Dependence of the band gap of LiNbO3 (R-3c) on pressure

The question addressed is at which pressure the band gap of LiNbO3 (R-3c) comes to 5.051 eV, within 0.010 eV. It is answered with GLLB-SC calculations in GPAW 26.7.0. All structures had previously been relaxed using PBEsol. Only the settings 0, 4, 8, 12 and 16 GPa are available for runs.

A value of 4.945 eV results from the initial run at 0 GPa.

The first run was made at one end of the available settings, and its value was too low. Only settings on one side remain, so 8 GPa was run next. It gave 5.121 eV.

From a straight line through the two most recent results, the target is expected near 4.8 GPa. At 4 GPa, the closest available setting, 5.053 eV is obtained.

This is within the tolerance, and the search ends after three runs.